This report tracks a search among 11 crystals of space group P4/mmm for an elastic constant C33 of 132.1 GPa within 10.0 GPa, using PET-OMat-S in UPET 0.3.1, one candidate per run.

The table lists the mean nearest-neighbour distance of each candidate as obtained in earlier calculations.

<table>
<tr><th>candidate</th><th>mean nearest-neighbour distance (Å)</th></tr>
<tr><td>Mg2CoAg</td><td>2.701</td></tr>
<tr><td>Al4Ni2AgRh</td><td>2.580</td></tr>
<tr><td>HgPd</td><td>2.894</td></tr>
<tr><td>LaZnPt2</td><td>2.858</td></tr>
<tr><td>MnAlRu6</td><td>2.638</td></tr>
<tr><td>TiRu2W</td><td>2.651</td></tr>
<tr><td>Ti2CuPt</td><td>2.692</td></tr>
<tr><td>NaHgCl2</td><td>2.936</td></tr>
<tr><td>Nb2Cu</td><td>2.611</td></tr>
<tr><td>LaHfN2</td><td>2.454</td></tr>
<tr><td>ScTaPd6</td><td>2.781</td></tr>
</table>

Earlier results for crystals of space group P4/mmm show that those with a larger mean nearest-neighbour distance mostly have a lower elastic constant C33. This guides the choice.

We start with LaZnPt2. Its elastic constant C33 comes out as 207.6 GPa.

Since the value is too high, we pick NaHgCl2, whose mean nearest-neighbour distance is larger at 2.936 Å. The result is 37.8 GPa.

The last two results, joined by a straight line, point to a mean nearest-neighbour distance near 2.893 Å. Among those left, HgPd at 2.894 Å is closest, and it gives 136.5 GPa.

That matches the target of 132.1 GPa, so this crystal is the one sought. The search ends after three runs.